This search varies the strain along a shortest lattice vector under uniaxial stress for WMoTe4 (single layer) until its mean nearest-neighbour distance comes within 0.0006 Å of 2.7352 Å. Each run uses r2SCAN in the unnamed code. Runs are possible only at -2, -1, 0, +1 and +2 %.

A run at 0 % opens the search with 2.7424 Å. Because stretching a crystal usually moves its atoms apart, a value that is too high calls for a step toward −1 %. That run yields 2.7385 Å. The linear estimate from the last two runs is about −1.8 %. We run at −2 %, the closest available setting, and get 2.7351 Å. The result is close enough to the target of 2.7352 Å. The search stops here.

This table collects the runs described above and keeps their original order.

| strain (%) | mean nearest-neighbour distance (Å) |
|---|---|
| 0 | 2.7424 |
| −1 | 2.7385 |
| −2 | 2.7351 |